We search 12 crystals of space group P3m1 for a Fermi velocity of 3.59 ×10⁵ m/s, within 0.20 ×10⁵ m/s. Each candidate is calculated in turn with rVV10 in VASP.

Earlier calculations provide the mean nearest-neighbour distance for each candidate, as listed in the table.

| candidate | mean nearest-neighbour distance (Å) |
|---|---|
| TiTeS | 2.562 |
| AlBSeC | 2.094 |
| TiSeS | 2.487 |
| TaNbSi | 2.573 |
| TaNbN | 2.202 |
| SnSbCl | 2.992 |
| AlBCS | 1.994 |
| TaNbC | 2.216 |
| Mn2PI | 2.419 |
| Mn2PCl | 2.350 |
| AlGaSbN | 2.135 |
| HfTeS | 2.687 |

The choice follows a trend seen in earlier results for crystals of space group P3m1. Those with a larger mean nearest-neighbour distance mostly have a lower Fermi velocity.

The search begins with TaNbN, which gives a Fermi velocity of 5.77 ×10⁵ m/s.

This lies above the target. We therefore try Mn2PI, whose mean nearest-neighbour distance is larger, at 2.419 Å. Its result is 1.69 ×10⁵ m/s.

The last two results suggest, on a straight line, a mean nearest-neighbour distance of about 2.318 Å. So Mn2PCl comes next, with 2.350 Å. It gives 2.06 ×10⁵ m/s.

This lies below the target. We therefore try TaNbC, whose mean nearest-neighbour distance is smaller, at 2.216 Å. Its result is 3.52 ×10⁵ m/s.

With 3.52 ×10⁵ m/s, TaNbC meets the target. The search ends after four runs.